The goal is a lattice parameter a of 6.16 Å, within 0.01 Å, for K6CrIrF12 (R-3m). The setting to adjust is the pressure, and each run uses PBE in VASP. You may choose from 0, 2, 4 and 8 GPa, and no other settings are possible.

At 0 GPa, the first run gives 6.32 Å.

So far the result is too high, and it is known that pressure usually shortens the lattice parameters. The search therefore continues with 4 GPa and obtains 6.16 Å.

The target of 6.16 Å is now met within the tolerance, and the search is complete.